# Screening crystals of two elements for a target product of resistivity and mean free path

Which of 8 crystals of two elements has a product of resistivity and mean free path of 5.73 ×10⁻¹⁶ Ω m², within 0.60 ×10⁻¹⁶ Ω m²? We calculate the product of resistivity and mean free path one candidate at a time with vdW-DF-cx in VASP. The candidates and their volumes per atom, known from earlier calculations, are listed below.

```json
[
  {"candidate": "HfB2", "structure": "P6/mmm", "volume per atom (Å³)": 9.84},
  {"candidate": "AlRh", "structure": "CsCl type", "volume per atom (Å³)": 13.24},
  {"candidate": "TiAl", "structure": "P4/mmm", "volume per atom (Å³)": 15.90},
  {"candidate": "NbMo", "structure": "CsCl type", "volume per atom (Å³)": 16.48},
  {"candidate": "ZrB2", "structure": "P6/mmm", "volume per atom (Å³)": 10.19},
  {"candidate": "VB2", "structure": "P6/mmm", "volume per atom (Å³)": 7.78},
  {"candidate": "AlRu", "structure": "CsCl type", "volume per atom (Å³)": 13.27},
  {"candidate": "AlCo", "structure": "CsCl type", "volume per atom (Å³)": 11.32}
]
```

The choice of candidates was guided by earlier results for crystals of two elements, in which a larger volume per atom mostly came with a smaller product of resistivity and mean free path.

For the first candidate, AlCo, the calculation gives 17.16 ×10⁻¹⁶ Ω m².

With the result too high, the search moves to TiAl, whose volume per atom of 15.90 Å³ is larger, and obtains 8.77 ×10⁻¹⁶ Ω m².

To bring the result down, we choose a crystal with a larger volume per atom, NbMo at 16.48 Å³, which gives 6.28 ×10⁻¹⁶ Ω m².

The search thus ends with this crystal as the one that was sought.